Among 14 crystals that contain phosphorus, one is sought whose volume per atom equals 28.95 Å³ to within 0.60 Å³. Calculations with PBE in VASP are made for a single candidate at a time.

The mean atomic mass is already known for every candidate and is listed below.

| candidate | mean atomic mass (u) |
|---|---|
| AlIn4SbAs5P (Cm) | 84.47 |
| AlGa3As3P (Cm) | 61.49 |
| Er4Ni6RhP6 (Im-3m) | 77.06 |
| In4SbAsP2 (Cm) | 89.74 |
| GaIn3As2P2 (Cm) | 78.25 |
| Na6AsPSe8 (P-4) | 54.73 |
| La4PN3 (Pm-3m) | 78.58 |
| Mg4Cu4AsP3 (P-43m) | 43.27 |
| GaIn2P3 (Cmc2_1) | 65.38 |
| Li6AsP (P-6m2) | 18.44 |
| AlIn2Sb2P (Cm) | 88.52 |
| Al3GaB2As5P (Cm) | 48.16 |
| Nd2Cr12AsP6 (Pm) | 55.87 |
| Ba4Ni5P5 (Cmcm) | 71.26 |

Earlier results for crystals that contain phosphorus show that those with a higher mean atomic mass mostly have a larger volume per atom, and this guides the choice of candidates.

First to be calculated is Mg4Cu4AsP3, with a volume per atom of 17.04 Å³.

With the value below the target, a candidate with a higher mean atomic mass is needed, and AlIn2Sb2P (88.52 u) gives 30.43 Å³.

Linear estimate from the last two results: mean atomic mass about 83.52 u. Closest remaining candidate: AlIn4SbAs5P, at 84.47 u. Result: 28.64 Å³.

This meets the target of 28.95 Å³ to within tolerance, and the search among the crystals ends.